Crystals of four elements screened for minimum direct gap

The search looks among 10 crystals of four elements for one with a minimum direct gap of 1.31 eV ± 0.20 eV. Candidates are calculated one by one with HSE06@PBE in GPAW. All calculations used structures relaxed beforehand with PBEsol. The mean atomic mass of each candidate is known in advance:

| candidate | structure | mean atomic mass (u) |
|---|---|---|
| Zn6Te2SeS3 | P3m1 | 69 |
| NaZnHF2 | Pmmm | 25 |
| Mg2ZrPbO6 | Fm-3m | 44 |
| Sr2MgSO6 | Fm-3m | 33 |
| K2TaNbO6 | P4mm | 45 |
| Zn2BeHgTe4 | Pm | 106 |
| Na2IBrO6 | Cm | 35 |
| K2NbSbO6 | Fm-3m | 39 |
| Li2TaNbO6 | Amm2 | 38 |
| SiGe2PbO8 | P3m1 | 42 |

Among crystals of four elements, a higher mean atomic mass has mostly gone with a smaller minimum direct gap in earlier results, and the search uses this as a guide. Candidate 1, Mg2ZrPbO6, yields 2.17 eV. Above target, so the search moves to K2TaNbO6, with a higher mean atomic mass (45 u), and obtains 3.73 eV. The result for K2TaNbO6 departs from the expected trend, which shows that the mean atomic mass is only a rough guide. The search proceeds. Since the value is above the target, the next candidate has a higher mean atomic mass: Zn6Te2SeS3 at 69 u, giving 1.23 eV. This value matches the target of 1.31 eV within the tolerance, so the search ends with this crystal.